### Finding the pressure that gives Au (fcc) a chosen volume per atom

Here the volume per atom of Au (fcc) should come out at 16.838 Å³, within 0.030 Å³. The unknown is the pressure. We search for it with EAM runs in LAMMPS. Calculations can be run at 0, 1.5, 3, 4.5 and 6 GPa, and at no other setting.

At 6 GPa, the starting point, the value is 16.428 Å³.

So far the value is too low. Since pressure lowers the volume per atom, the search moves to 4.5 GPa. The result is 16.556 Å³.

On a straight line through the last two results, the target lies at about 1.2 GPa. At 1.5 GPa, the nearest available setting, we get 16.831 Å³.

This is within the tolerance, so the search ends.